I am looking for a crystal among 12 point defects in crystals that contain oxygen whose substitution energy is 4.474 eV, within 0.200 eV. Each candidate is calculated in turn with PBEsol in VASP. The following table shows the change in volume per atom of the candidates, as obtained in earlier calculations.

| candidate | crystal structure | defect | change in volume (%) |
|---|---|---|---|
| MgZnO2 | Cm | Cd-doped, cell of 24 atoms | 2.73 |
| YTaO4 | P2/c | Nb-doped, cell of 24 atoms | -0.19 |
| BaO2 | I4/mmm | Na-doped, cell of 24 atoms | -0.93 |
| NbNO | P2_1/c | Cl-doped, cell of 24 atoms | 4.04 |
| La2O3 | Ia-3 | Y-doped, cell of 40 atoms | -1.18 |
| MgSe2O5 | Pbcn | S-doped, cell of 32 atoms | -0.91 |
| LiTaO3 | R3c | Nb-doped, cell of 40 atoms | -0.03 |
| AlGaO3 | R32 | P-doped, cell of 40 atoms | 4.59 |
| Ba2ZrPbO6 | Fm-3m | Sr-doped, cell of 40 atoms | -0.49 |
| ScAlO3 | R32 | Ge-doped, cell of 40 atoms | 1.58 |
| SnO2 | P4_2/mnm | Cl-doped, cell of 24 atoms | 6.43 |
| Na6S5O | P3 | Sr-doped, cell of 36 atoms | 0.20 |

For point defects in crystals that contain oxygen, those whose change in volume per atom is larger have mostly had a substitution energy that is higher as well, according to earlier results. That guides which candidate comes next.

The first candidate is Cd-doped MgZnO2, and its substitution energy comes out as 3.542 eV.

The value falls short, so I move to P-doped AlGaO3, where the change in volume per atom is larger (4.59 %). It gives 8.426 eV.

Above target. The next choice is Cl-doped NbNO, with a smaller change in volume per atom of 4.04 %, giving 4.448 eV.

So this is the crystal that fits the target of 4.474 eV. The search ends after three runs.